Protocol: finding a chosen maximum atomic spin moment within a set of crystals of space group P-4m2

Target: a maximum atomic spin moment of 2.261 μB, within 0.060 μB, among 10 crystals of space group P-4m2. Method: rev-vdW-DF2 in VASP 6.6.1, one candidate per run.

The following values of volume per atom come from earlier calculations on the candidates.

```
candidate    volume per atom (Å³)
CrCuTe2                    24.419
CrTl2Fe3Se4                19.741
FeNiSe2                    17.944
Zn3CrTl2Se4                23.637
TaVO4                      10.009
ZnFeTe2                    24.857
Fe3CoTe4                   21.270
CrTl2Ni3Se4                20.490
MnFeTe2                    21.547
CrFeSe2                    18.690
```

The choice of candidates is guided by a trend seen in earlier results for crystals of space group P-4m2: where the volume per atom is larger, the maximum atomic spin moment is mostly larger as well. We start with Fe3CoTe4. Its maximum atomic spin moment comes out as 1.981 μB. Since the value is too low, the next crystal should have a larger volume per atom. The choice is MnFeTe2, at 21.547 Å³, and it yields 2.219 μB. This crystal is the one that was looked for, so the search ends here.